The aim was a strain normal to the plane of −1.26 % for VSn3Se2S6 (P2/m), within 0.20 %, by adjusting the biaxial strain in the (001) plane. All runs were PBE+D3(BJ) calculations in VASP. I should mention that I'm limited to -1.6, -0.8, +0.8 and +1.6 %, and runs at any other setting aren't possible.

A first calculation at −1.6 % came out at 1.82 %. Because a crystal that is stretched in a plane usually gets thinner across it, a value that is too high tells you which side of the range to search. I therefore went to +0.8 % and got −1.13 %. That falls within the tolerance, so no further runs were needed.